# Finding the pressure that gives SrCd3F8 (Pm-3m) a wanted band gap

The question is which pressure gives SrCd3F8 (Pm-3m) a band gap of 3.45 eV, allowing a deviation of 0.01 eV. I answer it with Quantum ESPRESSO, at the PBEsol level. The available settings are limited to 0, 2, 4, 6 and 8 GPa. No other settings can be run.

The first run, at 0 GPa, gives 3.38 eV. The first run used a setting at one end of the available range, and its result was too low. Only the settings on one side of it are left, so I run 4 GPa next. It gives 3.52 eV. From the last two runs, a straight line points to about 2.0 GPa. At 2 GPa, the nearest available setting, the result is 3.45 eV. This result lies close enough to 3.45 eV, and the search ends after three runs.